At what share of Ge replaced by Ti does the density of GeO2 (P3_221) equal 3.4 g/cm³ to within 0.1 g/cm³? This is determined by PBE calculations in CP2K 2026.2. The set of permitted settings is restricted to 0, 33.3, 66.7 and 100 %.

Starting at 100 %, the result is 2.2 g/cm³.

An extreme setting was used first and gave a value below the target. The search is thus confined to the settings on the opposite side, of which 66.7 % is taken next. It yields 2.8 g/cm³.

A straight line through the last two runs reaches the target at about 33 %. The nearest available setting is 33.3 %, which gives 3.4 g/cm³.

The deviation from 3.4 g/cm³ is within the tolerance. The search is complete after three runs.